For a set of 10 crystals of space group P3m1, a candidate with a bulk modulus of 83.56 GPa, within 8.00 GPa, was sought. The calculations were performed with SevenNet 0.13.0 and SevenNet-l3i5, one candidate at a time. Below, the volume per atom known from earlier calculations is tabulated for each of the candidates.

| candidate | volume per atom (Å³) |
|---|---|
| Ti2NbMoN4 | 10.512 |
| Ti2NbCN2 | 10.270 |
| Zn2TeSe | 26.704 |
| Ta3VCN3 | 10.547 |
| ScTaInC | 16.818 |
| TaSi7Ge4C4 | 15.118 |
| Ni2AgSn2 | 17.397 |
| GaAlN2 | 11.166 |
| GaBAsN | 13.095 |
| NiAuSn2 | 20.303 |

Earlier results for crystals of space group P3m1 show that those with a larger volume per atom mostly have a lower bulk modulus. This trend was used to guide the choice of candidates. Initially, ScTaInC was calculated, and its bulk modulus was found to be 126.01 GPa. The result lay above the target. Accordingly, a candidate with a larger volume per atom was selected, namely NiAuSn2 (20.303 Å³), which gave 90.26 GPa. Agreement within the tolerance was thereby obtained, and the search among the crystals was ended after two runs.